### Finding the pressure that gives GeO2 (rutile) the wanted density

Here we search for the pressure that gives GeO2 (rutile) a density of 6.341 g/cm³, within 0.020 g/cm³. Each run is a calculation with PET-OMat-S in UPET 0.3.1. The available settings are 0, 5, 10 and 15 GPa, and runs can only be done at these values.

The first run, at 0 GPa, gives 5.934 g/cm³. So far the value is too low. Here some physics helps: pressure raises the density. Following that, we try 5 GPa and get 6.078 g/cm³. Following a straight line through the last two runs, the target should be at about 14.1 GPa. So we try 15 GPa, the nearest available setting, and get 6.329 g/cm³. This falls within the tolerance, so the search is finished.